The biaxial strain in its plane is to be found at which NbSe2 (single layer) has a film height of 3.30 Å, within 0.01 Å. Calculations are done with PBEsol in VASP. Runs can be performed at the following settings only: -2.4, -1.2, 0, +1.2 and +2.4 %.

At +1.2 %, the first result is 3.32 Å.

The result exceeds the target. To learn the direction, a second run is made at 0 %. It gives 3.34 Å.

A straight line through the two latest results meets the target at about +2.4 %. The setting +2.4 % is taken as nearest and gives 3.29 Å.

This is close enough to the target. The search was completed in three runs.

The runs are collected in the following table, in the order in which they were carried out.

| strain (%) | height (Å) |
|---|---|
| 1.2 | 3.32 |
| 0 | 3.34 |
| 2.4 | 3.29 |